**Adjusting strain along [100] under uniaxial stress to reach a specified density in YAl2Ga4InN8 (Pm)**

The aim is to find the strain along [100] under uniaxial stress at which YAl2Ga4InN8 (Pm) has a density of 5.472 g/cm³, within 0.005 g/cm³. Each run is a PBEsol calculation in VASP. No settings other than -2.4, -1.2, 0, +1.2 and +2.4 % can be run.

Run 1, at +2.4 %: 5.393 g/cm³.

The search moves to 0 %, because the value is too low and stretching a crystal usually lowers its density. At 0 % the result is 5.447 g/cm³.

From the last two runs, a linear estimate gives roughly -1.1 %. The closest setting that can be used is -1.2 %. It yields 5.474 g/cm³.

This is within the tolerance, and the search ends after three runs.